Using the unnamed code at the r2SCAN level, we looked for a crystal among 10 crystals of space group Pm-3m whose density is 5.8 g/cm³, within 0.2 g/cm³, one calculation at a time.

The candidates with their known mean atomic mass:

```json
[
  {"candidate": "Zr3HfCN3", "mean atomic mass (u)": 63},
  {"candidate": "Sc3PbB", "mean atomic mass (u)": 71},
  {"candidate": "Lu3MgO", "mean atomic mass (u)": 113},
  {"candidate": "CaB6", "mean atomic mass (u)": 15},
  {"candidate": "SrB6", "mean atomic mass (u)": 22},
  {"candidate": "Al3InSe4", "mean atomic mass (u)": 64},
  {"candidate": "K4ICl3", "mean atomic mass (u)": 49},
  {"candidate": "Y4BiSb3", "mean atomic mass (u)": 116},
  {"candidate": "Ba3SrO4", "mean atomic mass (u)": 70},
  {"candidate": "BaB6", "mean atomic mass (u)": 29}
]
```

Earlier results for crystals of space group Pm-3m suggest that the density is mostly higher where the mean atomic mass is higher, and the search uses this as a guide.

The search starts with Lu3MgO, giving 9.1 g/cm³.

That is too high, so next is a crystal with a lower mean atomic mass: Al3InSe4, at 64 u. It gives 4.9 g/cm³.

A linear estimate from the last two points suggests a mean atomic mass near 74 u. The closest remaining candidate is Sc3PbB, at 71 u, giving 5.7 g/cm³.

So this is the one, and the search is complete after three runs.